Task: find which of 11 point defects in crystals that contain zinc has a maximum gap near the Fermi level of 4.0 eV, within 0.1 eV. The maximum gap near the Fermi level is calculated for one candidate at a time, with PBEsol in the unnamed code.

Earlier calculations give the distance to the site's neighbours of each candidate:

```
candidate   crystal structure                                                                defect  mean distance to neighbours (Å)
Zn3GaInO6                 R3m                                            Sn-doped, cell of 44 atoms                             2.12
ScZnInO4                  R3m                                            Sn-doped, cell of 28 atoms                             2.16
Zn4CdTe4Se               Imm2                                            Sb-doped, cell of 50 atoms                             2.95
Mg2ZnO3                 P-3m1                                            Cu-doped, cell of 48 atoms                             2.12
Zn2CuAs2O8                P-1                                            Ge-doped, cell of 26 atoms                             1.77
Zn5CdTeSe5                 Cm                                                                10% Cu                             2.39
Zn3Al2SnO8                 Cm                                            Si-doped, cell of 28 atoms                             1.76
ZnAg2SiO4                  Pc                                            Cl-doped, cell of 32 atoms                             2.21
ZnCdSeS                   R3m                                             B-doped, cell of 32 atoms                             1.95
ZnCdHgTe3                P3m1  Bi-doped, −2.4% biaxial strain in the (0001) plane, cell of 24 atoms                             3.01
CaZnC2O6                  R-3                                             B-doped, cell of 40 atoms                             1.37
```

The choice follows a trend seen in earlier results. For point defects in crystals that contain zinc, those with a larger distance to the site's neighbours mostly have a smaller maximum gap near the Fermi level.

Run 1 is Cu-doped Mg2ZnO3. The maximum gap near the Fermi level comes out at 1.3 eV.

Too low. Next is a crystal with a smaller distance to the site's neighbours: B-doped CaZnC2O6, at 1.37 Å. It gives 4.0 eV.

This crystal fits the target 4.0 eV. The search ends here, after two runs.